Here I determine the biaxial strain in the (001) plane at which CsCSN (Pnma) reaches a volume per atom of 25.00 Å³, within 0.03 Å³, by calculation with PBEsol in SIESTA. Only the following settings can be computed: -1, -0.5, 0, +0.5 and +1 %.

The first run, at 0 %, gives 25.15 Å³. −1 % is the next setting I try, because the value is too high and stretching a crystal usually gives it more volume. It yields 24.83 Å³.

I draw a straight line through the last two results. It meets the target near −0.47 %, so I run at −0.5 %, the closest setting, and get 24.99 Å³. This satisfies the tolerance, so no further run is needed.